Aim: find the share of Ir replaced by Ag at which Ir (fcc) has a lattice parameter a of 3.826 Å, within 0.001 Å. Calculations with MS-B86bl in VASP 6.6.1. The calculations can be done at 0, 1.85, 3.7 and 6.25 % and at no other settings.

At 0 % the first run gives 3.822 Å. The starting setting was the end of the available range, and its value was too low. The search can move in one direction only. Next: 3.7 %, giving 3.829 Å. From a linear estimate through the last two points, the target lies at about 2.1 %. The nearest setting available is 1.85 %, which gives 3.825 Å. That meets the target 3.826 Å within tolerance. Search stopped after three runs.